## The strain normal to the plane of GaInO3 (Cm) as a function of biaxial strain in the (100) plane

At which biaxial strain in the (100) plane does the strain normal to the plane of GaInO3 (Cm) reach 5.7 %, within 0.5 %? Calculations with MACE-MPA-0 in MACE 0.3.16 are used to answer this. Calculations are available at -3, -1.5, +1.5 and +3 % and at no other settings.

A first calculation is made at +1.5 % and returns -2.2 %. With the current result too low, the next step follows from the fact that a crystal that is stretched in a plane usually gets thinner across it. That step is -3 %, and its value is 5.9 %. Here the result agrees with the target of 5.7 % to within the tolerance, and the search closes after two runs. If the runs are interpolated, the setting for exactly 5.7 % comes out at about -2.89 %.